Which of 14 crystals of three elements has a band gap of 0.8 eV, within a tolerance of 0.1 eV? To answer this, the band gap of individual candidates is calculated in turn with PBEsol in FLEUR.

The table below gives the mean atomic mass of the candidates, known before the search begins.

<table>
<tr><th>candidate</th><th>mean atomic mass (u)</th></tr>
<tr><td>MgSnO3 (R-3)</td><td>38.20</td></tr>
<tr><td>LaAlH6 (R-3m)</td><td>21.49</td></tr>
<tr><td>Sm2CuO4 (I4/mmm)</td><td>61.18</td></tr>
<tr><td>Sc3In2N5 (Immm)</td><td>43.45</td></tr>
<tr><td>InAu4Bi (P-6m2)</td><td>185.28</td></tr>
<tr><td>RbKH2 (P4/mmm)</td><td>31.65</td></tr>
<tr><td>Al3InN4 (P-43m)</td><td>31.47</td></tr>
<tr><td>ScAlP2 (P3m1)</td><td>33.47</td></tr>
<tr><td>AgBiSe2 (R-3m)</td><td>118.70</td></tr>
<tr><td>Cu2IBr (R3m)</td><td>83.47</td></tr>
<tr><td>BaPb2P2 (P-3m1)</td><td>122.74</td></tr>
<tr><td>Mn2FePd (P4/mmm)</td><td>68.04</td></tr>
<tr><td>AlMoN2 (P-3m1)</td><td>37.74</td></tr>
<tr><td>AuPdSn8 (C222)</td><td>125.31</td></tr>
</table>

As earlier results for crystals of three elements show, those with a higher mean atomic mass mostly have a smaller band gap, and this relationship informs the order in which candidates are examined. Starting with Al3InN4, the calculated band gap is 2.5 eV. To lower the result, a candidate with a higher mean atomic mass is selected, namely AgBiSe2 (118.70 u). It yields 0.9 eV. This crystal is therefore the one that was sought, and the search ends after two runs.